Here we search for the pressure that brings the mean nearest-neighbour distance of WMo3Te8 (Imm2) to 2.7024 Å within 0.0010 Å, using rev-vdW-DF2 in VASP 6.6.1. Keep in mind that runs are possible only at 0, 1.5, 3, 4.5 and 6 GPa.

We begin with 0 GPa, which gives 2.7320 Å. The value so far is too high. Since pressure usually brings the atoms closer together, the next run uses 1.5 GPa, which gives 2.7236 Å. Right direction, not yet far enough. Going on to 3 GPa gives 2.7159 Å. The linear estimate from the two latest results is about 5.6 GPa. The closest setting to that is 6 GPa, which gives 2.7021 Å. That is within the tolerance, and the search ends here.